**Search among crystals that contain sulfur for a given band gap**

The target was a band gap of 4.29 eV, within 0.10 eV, among 13 crystals that contain sulfur. Each candidate was calculated separately with PBE0 in the unnamed code. Before these calculations, all structures had been relaxed using PBEsol. The candidates and their known values of mean atomic mass were as follows.

\begin{tabular}{lrr}
\hline
candidate & structure & mean atomic mass (u) \\
\hline
SnPbTeS & R3m & 121 \\
Hg3SeS2 & Cm & 124 \\
ScAgS2 & R3m & 54 \\
Fe2TeSO8F2 & C2 & 31 \\
In2SeS & Pmn2\_1 & 85 \\
ZnCdSeS & R3m & 72 \\
ZnS & zinc blende & 49 \\
In4Se3S & Pm & 91 \\
Zn3Hg3Se2S4 & P1 & 90 \\
WS3 & P4/ncc & 70 \\
Sn3Pb3SeS5 & Cm & 101 \\
Zn3SeS2 & Cm & 57 \\
ZrSO & P4/nmm & 46 \\
\hline
\end{tabular}

Earlier results for crystals that contain sulfur had shown that those with a higher mean atomic mass mostly had a smaller band gap. This guided the choice of candidates.

The first candidate, ScAgS2, gave a band gap of 2.77 eV. The result fell short of the target, and Fe2TeSO8F2, whose mean atomic mass was 31 u, was chosen for its lower mean atomic mass. It gave 4.23 eV. Fe2TeSO8F2 gave 4.23 eV, which met the target of 4.29 eV, and the search ended after two runs.